Among 11 crystals of space group P3m1, one is to be found whose bulk modulus equals 33.9 GPa within a tolerance of 7.0 GPa. The candidates are calculated one after another, with SevenNet-0+D3(BJ) in SevenNet. Earlier calculations provide the volume per atom for every candidate, as given in the following table.

```
candidate   volume per atom (Å³)
MgZnCd2S4                 22.981
MgZnCd2Se4                26.467
Sb2TeSe                   29.299
Rb2KNb3O9                 13.706
Al4TeSeS2                 23.982
AlGa3In2N6                12.662
Al4Te2SeS                 26.134
YScGaN3                   11.747
LaNdO3                    15.787
YScAlN3                   11.336
MgZnCd2O4                 14.237
```

Among crystals of space group P3m1, a larger volume per atom has mostly been found to go with a lower bulk modulus. The choice of candidates is guided accordingly.

The first candidate chosen is MgZnCd2S4. Its bulk modulus is calculated as 60.6 GPa. As the result is too high, Al4Te2SeS is taken next, its volume per atom of 26.134 Å³ being larger. The calculation gives 33.6 GPa. Since the target of 33.9 GPa is met within the tolerance, this crystal is taken as the answer.